## Effective electron mass of LaBi3O8 (Cm) as a function of biaxial strain in the (100) plane

PBEsol calculations in VASP 6.6.1 locate the biaxial strain in the (100) plane that gives LaBi3O8 (Cm) an effective electron mass of 1.698 mₑ, within 0.020 mₑ. We can run calculations only at 0, +1.5, +3 and +4.5 %.

The first run, at +1.5 %, gives 1.789 mₑ. The value exceeds the target. A single run gives no direction, so we try 0 % next and get 2.091 mₑ. That moves away from the target, so we switch to +3 % on the other side and get 1.701 mₑ. This lies within the tolerance around the target of 1.698 mₑ, so the search stops after three runs.